The question is at which isotropic strain the band gap of KCl (rock salt) reaches 5.32 eV, within 0.02 eV. We answer it with PBE calculations in the unnamed code. The settings we can actually compute are -3, -2.5, -2, -1.5, -1, -0.5, 0, +0.5, +1, +1.5, +2, +2.5 and +3 %, and no others.

The first run, at 0 %, gives 5.05 eV. This is below the target, and one run is not enough to know which way to move. At -3 % the result is 5.37 eV. A straight line through the last two runs reaches the target at about -2.53 %. The nearest available setting is -2.5 %, and it gives 5.31 eV. That is inside the tolerance. No further runs are needed.